### Finding the share of Ni replaced by Pt that gives NiSi2 (fluorite) the wanted entropy at 298 K

We want the share of Ni replaced by Pt at which NiSi2 (fluorite) has an entropy at 298 K of 23.46 J/(K·mol of atoms), within 0.30 J/(K·mol of atoms). The calculations for this are done with PET-OMAD-S in UPET 0.3.1. For this question, the runs are limited to 0, 25, 75 and 100 %. Other settings cannot be computed here.

The calculation at 0 % comes first and gives 21.39 J/(K·mol of atoms).

Here is what we know so far: the first run used the end of the range, and its value is too low. The remaining settings all lie on one side of it. Trying 25 % next, we get 23.34 J/(K·mol of atoms). We have hit the target of 23.46 J/(K·mol of atoms) closely enough, so no more runs are needed. In total the search took two runs.